Tuning GaAs (zinc blende) to a chosen mean nearest-neighbour distance by varying the share of As replaced by P

Our aim is a mean nearest-neighbour distance of 2.3625 Å for GaAs (zinc blende), within 0.0050 Å. The setting to vary is the share of As replaced by P, and each run is a PBE+D3(BJ) calculation in CP2K. Runs can be done at 0, 25, 50, 75 and 100 %, but not at any setting in between or beyond.

The search begins at 25 %, with a result of 2.4146 Å.

That is too high, and one run does not show which way to go, so a second run is made at 0 %. It gives 2.4646 Å.

Drawing a straight line through the last two points puts the target near 51 %, so we run at 50 %, the closest setting available, and get 2.3998 Å.

From a straight line through the two latest results, the target should be reached at about 79 %. Running at 75 %, the nearest option, gives 2.3821 Å.

That moved in the right direction without getting there, so we go on to 100 % and get 2.3634 Å.

This lies within the tolerance, and we stop here after five runs.